**Selecting one of the crystals that contain sulfur by its band gap**

The question is which of 11 crystals that contain sulfur has a band gap of 0.72 eV, within 0.09 eV. The band gap was calculated for one candidate at a time, with PBE+D3(BJ) in CP2K. Structural relaxation was carried out separately, with r2SCAN, prior to these calculations.

Each candidate's mean atomic mass, which was available beforehand, is given below.

| candidate | mean atomic mass (u) |
|---|---|
| Hg3SeS2 (P3m1) | 124.1 |
| LiInS2 (I-42d) | 46.5 |
| Cd3Se2S (R3) | 87.9 |
| Hg3TeSeS (P3m1) | 140.1 |
| K5CuS3 (P-62m) | 39.5 |
| Rb2Li2SeS (P4mm) | 49.3 |
| K5NaS3 (P-62m) | 35.0 |
| Cd3Hg2Se2S3 (R3m) | 99.3 |
| Mg2Cd4Te5S (Cm) | 97.4 |
| Zn3SeS2 (P3m1) | 56.5 |
| MgCd2Te2S (Imm2) | 89.4 |

Earlier results for crystals that contain sulfur show that those with a higher mean atomic mass mostly have a smaller band gap, and this is used to guide the choice of candidates. The calculation for Hg3TeSeS, the first candidate, gives 0.00 eV. The value is too low. Moving to a lower mean atomic mass, the next candidate was Cd3Hg2Se2S3, with 99.3 u, and it gave 0.00 eV. Too low, so Zn3SeS2 was next, as its mean atomic mass of 56.5 u is lower. The result was 1.52 eV. Draw a straight line through the last two points. It reaches the target at a mean atomic mass of roughly 79.0 u. Cd3Se2S, at 87.9 u, is the closest match left. It gives 0.71 eV. This crystal is therefore the one that was sought.